Ba4MgZnAs4 (I222): adjusting biaxial strain in the (001) plane to reach a set mean nearest-neighbour distance

We looked for the biaxial strain in the (001) plane at which Ba4MgZnAs4 (I222) has a mean nearest-neighbour distance of 2.8993 Å, to within 0.0010 Å, using PET-OMat-S in UPET 0.3.1. The possible settings were -2.25, -1.5, -0.75 and 0 %, and runs were restricted to these.

At 0 %, the first calculation gave 2.9274 Å. Because stretching a crystal usually moves its atoms apart and the last result was too high, the next setting followed directly: -0.75 %. Its run gave 2.9199 Å. Drawing a straight line through the last two results put the target near -2.81 %. The closest setting we could use was -2.25 %. It gave 2.8997 Å. This was close enough to 2.8993 Å, which ended the search after three runs.

All runs described above are listed below in the order in which they were made.

```
strain (%)  mean nearest-neighbour distance (Å)
0                                        2.9274
-0.75                                    2.9199
-2.25                                    2.8997
```